Which of 15 crystals that contain sulfur has a band gap of 0.873 eV, within 0.060 eV? The band gap is calculated with RPBE in SIESTA, one candidate at a time. All structures come from an earlier relaxation with LDA. The mean atomic mass is known for every candidate. It is given below:

| candidate | structure | mean atomic mass (u) |
|---|---|---|
| SrCuSO | Pm | 50 |
| Hg5Te2S3 | I4/mmm | 135 |
| Ge5Te2S3 | I4/mmm | 71 |
| Zn5Te2S3 | I4/mmm | 68 |
| Na4Ag4TeSe2S | I4mm | 70 |
| Sn5Te2S3 | I4/mmm | 94 |
| Cd2SeS | P4/mmm | 84 |
| Mg3ZnS4 | P4/mmm | 33 |
| NaAg2PS4 | I-42m | 50 |
| Li2Bi2Se3S | Imm2 | 88 |
| NaNbAg2S4 | I-42m | 57 |
| NaAg2BiS4 | I-42m | 72 |
| NaAg2SbS4 | I-42m | 61 |
| NaAg2AsS4 | I-42m | 55 |
| IrSbS | Pmn2_1 | 115 |

For crystals that contain sulfur, mean atomic mass and band gap mostly move in opposite directions in earlier results. A higher mean atomic mass thus points to a smaller band gap. This rule is limited to crystals that contain sulfur. The first candidate is Sn5Te2S3. Its band gap comes out at 0.000 eV. Too low. Next comes NaNbAg2S4, whose mean atomic mass is lower at 57 u. Its result is 0.819 eV. Its result lies within the tolerance of the target value, 0.873 eV. This crystal is the one sought.